We calculate the formation energy of 10 crystals of four elements one after another, with PBE in GPAW 26.7.0, until one lands within 0.0700 eV/atom of -0.6850 eV/atom. The table lists the volume per atom of every candidate, taken from earlier calculations.

```
candidate,structure,volume per atom (Å³)
KHf2BiO6,Fm-3m,14.25
ZrPtRuSi2,I-4m2,15.82
NbGaGeC,P3m1,17.50
Ca2NbBiO6,P4/mmm,15.09
Sr2AlCdBi4,I-4m2,31.72
LaAgTeO,P3m1,26.31
Al2GaAsP2,I-4m2,21.91
Li4Zn4As3P,P-43m,17.26
Sr2SnPbO6,Fm-3m,14.68
In2CdSiO6,P4/mmm,12.11
```

For crystals of four elements, earlier results link a larger volume per atom to a higher formation energy in most cases. The search uses this to pick candidates.

We start with Li4Zn4As3P. Its formation energy comes out as -0.5270 eV/atom.

Since the value is too high, we choose Ca2NbBiO6, whose volume per atom is smaller at 15.09 Å³. Its result is -2.0997 eV/atom.

The value is too low. Next comes ZrPtRuSi2, with a larger volume per atom of 15.82 Å³, and it gives -0.8382 eV/atom.

After three runs, no candidate remains in the expected range. Judging by the results and the rule behind the search, the wanted crystal should have a volume per atom between 15.82 Å³ and 17.26 Å³. No untried crystal lies there. The closest result comes from ZrPtRuSi2, with -0.8382 eV/atom.